The task is to find, among 9 point defects in crystals that contain molybdenum, a crystal whose change in volume per atom is 0.287 %, within 0.050 %. Each candidate is calculated in turn with PET-OMat-S+D3(BJ) as implemented in UPET. Earlier calculations provide the distance to the site's neighbours for every candidate. These values are collected below.

<table>
<tr><th>candidate</th><th>crystal structure</th><th>defect</th><th>mean distance to neighbours (Å)</th></tr>
<tr><td>WMoSe2S2</td><td>P3m1</td><td>As-doped, cell of 36 atoms</td><td>2.5568</td></tr>
<tr><td>Mo2TeS3</td><td>P3m1</td><td>Sb-doped, cell of 24 atoms</td><td>2.7823</td></tr>
<tr><td>W3MoSe6S2</td><td>Pm</td><td>As-doped, cell of 24 atoms</td><td>2.5671</td></tr>
<tr><td>W3MoSe8</td><td>Pmm2</td><td>Cl-doped, cell of 24 atoms</td><td>2.4823</td></tr>
<tr><td>Mo4SeS7</td><td>P3m1</td><td>Fe-doped, cell of 48 atoms</td><td>2.3749</td></tr>
<tr><td>Mo2TeSe3</td><td>P3m1</td><td>12.5% Ta</td><td>2.5705</td></tr>
<tr><td>W2Mo2Se5S3</td><td>P3m1</td><td>Sc-doped, cell of 36 atoms</td><td>2.6016</td></tr>
<tr><td>W2Mo2SeS7</td><td>Cm</td><td>Sb-doped, cell of 24 atoms</td><td>2.7623</td></tr>
<tr><td>WMo3Se4S4</td><td>Cm</td><td>8.33% V</td><td>2.3938</td></tr>
</table>

Among point defects in crystals that contain molybdenum, a larger distance to the site's neighbours has mostly gone together with a larger change in volume per atom in earlier results, and the choice of candidates is guided by this.

We start with As-doped W3MoSe6S2, which gives -0.261 %.

Because this is too low, the search moves to Mo2TeSe3 with 12.5% Ta, a crystal with a larger distance to the site's neighbours of 2.5705 Å. Its result is 0.255 %.

The search thus ends with this crystal, which meets the target within the tolerance.